The target is a density of states near the Fermi level of 0.758 states/eV per atom ± 0.020 states/eV per atom for CoSn2 (I4/mcm). The share of Sn replaced by Pb is varied, and each setting is evaluated with r2SCAN in the unnamed plane-wave code. No settings other than 0, 25, 50, 75 and 100 % are accessible in the calculations.

At 100 %, the first calculation yielded 0.849 states/eV per atom. The first run was made at the extreme end of the available settings, and its result was too high. Only settings on one side therefore remain, and 75 % was taken next. It gave 0.752 states/eV per atom. With this result inside the tolerance, the search was concluded after two runs. Interpolation between the runs indicates that exactly 0.758 states/eV per atom would be reached at about 76.5 %.